At which strain along [1-100] under uniaxial stress does the minimum direct gap of SnS2 (CdI2 type) come to 1.50 eV, to within 0.02 eV? This question is addressed through PBEsol+D3 calculations carried out in SIESTA. Calculations can be carried out only at the following settings: -1, 0, +1 and +2 %.

The initial run was made at 0 % and produced 1.40 eV. As the value is too low and the direction of the dependence is not yet known, a second run followed at -1 %, with the result 1.50 eV. The search is therefore complete, having required two runs in total.